Among 13 crystals of space group I-42m, one is sought whose longitudinal speed of sound is 7.6 km/s, within 0.1 km/s. Each candidate is calculated in turn, using PET-MAD-S 1.6 in UPET 0.3.1.

For each candidate, the volume per atom is already known from earlier calculations. The following table gives these values.

| candidate | volume per atom (Å³) |
|---|---|
| Zn4Te3Se | 27.0 |
| Al4GeSb2Se | 26.5 |
| NbV8MoSi6 | 13.5 |
| GaCd2CuS4 | 21.8 |
| Be2GaCuS4 | 16.4 |
| LiAlCd2Se4 | 25.9 |
| Ca2InAgSe4 | 31.6 |
| LiMg2GaS4 | 21.5 |
| Li2CdSiS4 | 20.5 |
| GaInTl2Se4 | 27.8 |
| Cu2HgPbS4 | 22.2 |
| MgZn3Se4 | 23.6 |
| Al4Bi2SbP | 28.2 |

Earlier work on crystals of space group I-42m gives a rule. A larger volume per atom mostly means a lower longitudinal speed of sound. The search follows this rule. The first calculation is for Cu2HgPbS4. Its longitudinal speed of sound is 3.9 km/s. This is too low. So the next candidate should have a smaller volume per atom. It is NbV8MoSi6, with a volume per atom of 13.5 Å³. It gives 7.6 km/s. This crystal fits. Two runs were made in all.